**Finding the thickness of a hydrogen-capped film with (110) faces that gives SiGe (zinc blende) a chosen ionisation energy**

Which thickness of a hydrogen-capped film with (110) faces gives SiGe (zinc blende) an ionisation energy of 4.47 eV? A deviation of up to 0.01 eV is accepted. The ionisation energy is calculated with PBEsol in VASP. PBE was used for the relaxation that preceded these calculations. The available settings are 6, 7.9, 9.9 and 11.9 Å. No others can be computed.

Start at 6 Å. This gives 4.71 eV. The value from the first run is too high. That run used an extreme setting, so every remaining setting lies on one side. We try 9.9 Å next and get 4.51 eV. The value is still short of the target, though moving the right way. The next run, at 11.9 Å, gives 4.47 eV. This is within the tolerance. The search ends.

Below is every run so far, listed in order of execution.

| thickness (Å) | ionisation energy (eV) |
|---|---|
| 6 | 4.71 |
| 9.9 | 4.51 |
| 11.9 | 4.47 |